We seek the biaxial strain in the (0001) plane at which the longitudinal speed of sound of MgGeN2 (R-3m) equals 8.203 km/s to within 0.050 km/s. The calculations use PBEsol as implemented in Quantum ESPRESSO. Runs are limited to -1.5, 0, +1.5 and +3 %, and no intermediate settings are available.

Starting at 0 %, we obtain 8.555 km/s.

Because this is above the target and one run cannot show the trend, a second run at +1.5 % is needed. It yields 8.191 km/s.

The result is within the tolerance of the target value, so no further runs are needed.

From an interpolation between the runs, exactly 8.203 km/s would lie near +1.45 %.